At which strain along [100] under uniaxial stress does the uniaxial stress of CeHf3Si4 (Pm) come to 2.24 GPa, within 0.20 GPa? We answered this with r2SCAN calculations in VASP. Only -1, -0.5, +0.5 and +1 % are available as settings for the runs.

The first run, at +0.5 %, gives 1.08 GPa. It is known that more stretching needs more tensile stress. The result so far was too low, so the next setting was +1 %. This gave 2.17 GPa. This lies within the tolerance, which ends the search after two runs.